Using MACE-MPA-0 in MACE 0.3.16, we look for the biaxial strain in the (0001) plane that brings the density of Zn5TeSeS3 (R3m) to 4.61 g/cm³, within 0.01 g/cm³. We treat the settings as a discrete list: -3.6, -2.4, -1.2 and 0 %. A run at any value outside this list is not possible.

We start with -3.6 % and obtain 4.86 g/cm³. The last value is too high, and stretching a crystal usually lowers its density. So we step to -2.4 %, where the calculation returns 4.77 g/cm³. The last two runs, joined by a straight line, put the target at about -0.3 %. We take 0 % as the nearest setting and find 4.61 g/cm³. The result matches 4.61 g/cm³ within the tolerance, which ends the search.